**A search for a target band gap of ZnSiP2 (chalcopyrite) by adjusting the isotropic strain**

Calculations with PBE in the unnamed code are used to find the isotropic strain at which ZnSiP2 (chalcopyrite) has a band gap of 1.20 eV, to within 0.01 eV. At settings other than -3, -2.25, -1.5, -0.75 and 0 %, no runs could be done.

The search begins at 0 %, and the result there is 1.36 eV. With the first run at the limit of the range and its value too high, only the settings on the far side were left to try. -1.5 % came next and gave 1.25 eV. The last two runs give a linear estimate of about -2.18 %. The nearest setting to this is -2.25 %, where the result is 1.19 eV. This meets the target within the tolerance, which ended the search.

All of these runs are collected in the following table in the order they were carried out.

| strain (%) | band gap (eV) |
|---|---|
| 0 | 1.36 |
| -1.5 | 1.25 |
| -2.25 | 1.19 |